# Matching a target net spin moment per atom within films with (100) faces

We screened 14 films with (100) faces for a net spin moment per atom of 0.453 μB, within 0.050 μB, by calculating one candidate at a time with PBE in SIESTA. The calculations were carried out on structures relaxed with PBEsol. The density of states near the Fermi level of each candidate, known from earlier calculations, is listed below.

| candidate | crystal structure | film | DOS within 0.2 eV of the Fermi level (states/eV per atom) |
|---|---|---|---|
| NbVO4(100) | I-4m2 | 5.8 Å | 0.26 |
| FeCo(100) | Cmmm | 6.9 Å | 0.98 |
| MoO2(100) | P4_2/mnm | 11.5 Å | 0.76 |
| TiVO4(100) | Cmmm | 9.7 Å | 0.32 |
| CoNiCu(100) | I4mm | 6.2 Å | 1.09 |
| MgCuO2(100) | Pmn2_1 | 5.0 Å | 0.46 |
| FeCo2Ni2(100) | C2/m | 14.2 Å | 1.12 |
| CoNiPt(100) | P4/nmm | 3.9 Å | 1.35 |
| CsCuBrCl2(100) | Cmcm | 10.8 Å | 0.80 |
| CoRu3(100) | Imm2 | 4.0 Å | 1.38 |
| VO2(100) | rutile | 4.5 Å | 0.38 |
| FeCo2WP2(100) | Pmn2_1 | 3.6 Å | 1.00 |
| FeCoB2(100) | Pmn2_1 | 9.0 Å | 0.58 |
| FeNi2Pd2Pt(100) | C2 | 6.5 Å | 1.14 |

The selection relied on a trend observed earlier for films with (100) faces: where the density of states near the Fermi level was higher, the net spin moment per atom was mostly larger as well.

The search started with FeCoB2(100) and obtained 0.282 μB.

The result fell short of the target, so a candidate with a higher density of states near the Fermi level was calculated next. For MoO2(100), with 0.76 states/eV per atom, the result was 0.280 μB.

Contrary to the guiding tendency, the result for MoO2(100) moved away from the target. Factors other than the density of states near the Fermi level evidently played a role, and the search continued. To raise the result, we selected CsCuBrCl2(100), whose density of states near the Fermi level of 0.80 states/eV per atom was higher, and obtained 0.134 μB.

With CsCuBrCl2(100), the result moved in the wrong direction, which indicated that the density of states near the Fermi level was not all that counted. Further candidates were calculated. To raise the result, we selected FeCo2WP2(100), whose density of states near the Fermi level of 1.00 states/eV per atom was higher, and obtained 0.453 μB.

The search among crystals ended here, as this candidate matched the target within the tolerance.